Target: a volume per atom of 9.734 Å³ for V2O3 (R-3c), within 0.010 Å³. The strain along [0001] under uniaxial stress is varied. Runs use PBE in VASP. Runs are available only at -1.5, 0, +1.5 and +3 %.

The first run is at 0 %. It gives 9.769 Å³. The value so far is too high. Since stretching a crystal usually gives it more volume, the next setting is −1.5 %. It gives 9.734 Å³. This is within the tolerance. The search ends.